Solution sheet: minimum direct gap of crystals that contain gallium

Among 14 crystals that contain gallium, which one has a minimum direct gap of 3.9 eV, within 0.2 eV? Calculations with PBE0 in VASP check one candidate at a time. The geometries used here were relaxed with another method, PBE.

Each candidate's mean atomic mass is known in advance. It is given below.

\begin{tabular}{lrr}
\hline
candidate & structure & mean atomic mass (u) \\
\hline
GaInBN3 & P3m1 & 39.6 \\
GaInN2 & P3m1 & 53.1 \\
YGaN2 & P-4m2 & 46.7 \\
AlGa2InSb4 & R3m & 96.0 \\
Sc3GaO6 & R3 & 30.1 \\
ScGaN2 & P-4m2 & 35.7 \\
AlGa6Sb7 & Cm & 92.7 \\
GaInO3 & R3c & 46.5 \\
AlGaB2N4 & Pm & 21.8 \\
Ga4SbAs3 & P-43m & 78.2 \\
BaGa2As2 & P2\_1/c & 85.3 \\
Al3Ga2InN6 & P3m1 & 34.9 \\
AlGa4SbAs4 & Imm2 & 72.7 \\
GaIn2As3 & P6\_3mc & 87.4 \\
\hline
\end{tabular}

Earlier results for crystals that contain gallium help here. In these, the minimum direct gap is mostly smaller when the mean atomic mass is higher.

The calculation for ScGaN2 comes first. It gives a minimum direct gap of 4.6 eV. Above the target. The next candidate, GaInO3, has a higher mean atomic mass of 46.5 u. It gives 3.8 eV. So this is the crystal we wanted. It meets 3.9 eV.